I looked for the share of Li replaced by Na that brings the band gap of Li8HfO6 (R-3) to 5.43 eV, within 0.20 eV, using PBE in CP2K and trying one setting after another. The settings open to us are 0, 12.5, 62.5 and 100 %, and no other values can be run.

I started at 12.5 % and got 4.66 eV.

The value was too low. A single run says nothing about the direction, so the second run went to 0 %, where the result was 5.56 eV.

Since this lies within the tolerance, the search was complete after two runs.

An interpolation between the runs puts exactly 5.43 eV at around 1.8 %.